## Matching a set work function within films with (10-10) faces

The aim is to find, among 13 films with (10-10) faces, one with a work function of 2.63 eV, within 0.08 eV. Candidates are calculated one by one with PBEsol in GPAW 26.7.0. The mean nearest-neighbour distance of each candidate is known from previous calculations:

```json
[
  {"candidate": "YAgSi(10-10)", "crystal structure": "P-62m", "film": "12.0 Å", "mean nearest-neighbour distance (Å)": 2.727},
  {"candidate": "Pb3Te2Se(10-10)", "crystal structure": "P-3m1", "film": "3.9 Å", "mean nearest-neighbour distance (Å)": 2.899},
  {"candidate": "Al3Cu(10-10)", "crystal structure": "P-3m1", "film": "9.6 Å", "mean nearest-neighbour distance (Å)": 2.552},
  {"candidate": "Ta3Nb3Si2C4(10-10)", "crystal structure": "–", "film": "8 Å, Si at the surface", "mean nearest-neighbour distance (Å)": 2.255},
  {"candidate": "Hf(10-10)", "crystal structure": "hcp", "film": "13.7 Å", "mean nearest-neighbour distance (Å)": 3.064},
  {"candidate": "FePd(10-10)", "crystal structure": "NiAs type", "film": "6.9 Å", "mean nearest-neighbour distance (Å)": 2.559},
  {"candidate": "Mn3CrTe4(10-10)", "crystal structure": "P-3m1", "film": "7.1 Å", "mean nearest-neighbour distance (Å)": 2.716},
  {"candidate": "MnZnSe2(10-10)", "crystal structure": "P-3m1", "film": "6.5 Å", "mean nearest-neighbour distance (Å)": 2.600},
  {"candidate": "KSnAs(10-10)", "crystal structure": "P6_3mc", "film": "10.7 Å", "mean nearest-neighbour distance (Å)": 2.865},
  {"candidate": "Na3Bi(10-10)", "crystal structure": "P6_3/mmc", "film": "9.4 Å", "mean nearest-neighbour distance (Å)": 3.018},
  {"candidate": "Sr(10-10)", "crystal structure": "hcp", "film": "3.6 Å", "mean nearest-neighbour distance (Å)": 4.148},
  {"candidate": "Al(10-10)", "crystal structure": "hcp", "film": "12.3 Å", "mean nearest-neighbour distance (Å)": 2.798},
  {"candidate": "Ga4In2Au3(10-10)", "crystal structure": "P-3m1", "film": "7.7 Å", "mean nearest-neighbour distance (Å)": 2.620}
]
```

In earlier results for films with (10-10) faces, the work function is mostly smaller when the mean nearest-neighbour distance is larger. This is used to choose the next candidate.

Starting with Mn3CrTe4(10-10) gives a work function of 4.54 eV. The value is above the target, so Sr(10-10) comes next. Its mean nearest-neighbour distance, 4.148 Å, is larger, and its result is 2.66 eV. The target value 2.63 eV is met by this crystal, and the search stops.